## Which strain along [010] under uniaxial stress gives the target volume per atom in HfO2 (Pca2_1)

Aim: find the strain along [010] under uniaxial stress at which HfO2 (Pca2_1) has a volume per atom of 11.17 Å³, within 0.01 Å³. Method: PBE, run in VASP 6.6.1. No setting other than -2.4, -1.6, -0.8 and 0 % can be run.

First run at 0 %: the result is 11.24 Å³. So far the result is too high. It is known that stretching a crystal usually gives it more volume. The search therefore moves to -0.8 %, which gives 11.21 Å³.

The last two runs, joined by a straight line, point to about -1.87 %. The run is made at -1.6 %, the nearest setting, and gives 11.17 Å³. That is within the tolerance, so the search ends here.